We run VASP with PBE+rVV10L on TiRu (CsCl type) and change the biaxial strain in the (001) plane until the Drude plasma energy lands on 4.707 eV, within 0.006 eV. The settings we can actually compute are -0.5, 0, +0.5 and +1 %, and that is the full list.

At -0.5 %, our first calculation gives 4.837 eV. Starting at an end of the range, we get a value that is too high. That leaves one direction to search in. 0 % comes next and gives 4.768 eV. A straight line through our last two results says about +0.44 %. We pick +0.5 %, the setting nearest to it, and get 4.740 eV. We take a linear estimate through the last two runs: about +1.09 %. The nearest available setting, +1 %, gives 4.711 eV. Close enough: the result sits within the tolerance, so the search ends here.